We require a crystal, from 11 crystals that contain gallium, whose density of states near the Fermi level is 0.298 states/eV per atom (tolerance 0.008 states/eV per atom). Each candidate is calculated in turn with VASP 6.6.1 at the r2SCAN+D3(BJ) level. The crystal structures were relaxed beforehand with PBE+D3(BJ). The candidates and their known mean atomic masses are listed below.

| candidate | mean atomic mass (u) |
|---|---|
| GaAgSeS (Amm2) | 72.16 |
| GaB3P2N2 (Cm) | 24.01 |
| GaB3SbN3 (Pmm2) | 33.24 |
| GaAuSeS (P-6m2) | 94.43 |
| GaB3As2N2 (Cm) | 35.00 |
| Ga2CdPbO6 (P-3m1) | 55.50 |
| Ga4Te3Se3 (P2/m) | 89.86 |
| GaBSbN (P-6m2) | 54.08 |
| Ga2SeS2 (P-3m1) | 56.51 |
| GaSbTeSe2 (Cm) | 95.41 |
| Al2GaPN4 (Pmm2) | 26.34 |

For crystals that contain gallium, previous results indicate that the density of states near the Fermi level is mostly higher where the mean atomic mass is higher. The choice of the next candidate follows this trend.

GaAuSeS was calculated first and gives 0.332 states/eV per atom.

Since the value is too high, the search moves to a lower mean atomic mass and takes GaAgSeS (72.16 u), which yields 0.200 states/eV per atom.

From the last two results, a linear estimate puts the target at a mean atomic mass of roughly 88.69 u. Among those left, Ga4Te3Se3 is nearest with 89.86 u. It yielded 0.298 states/eV per atom.

That matches the target of 0.298 states/eV per atom, so this is the crystal being looked for.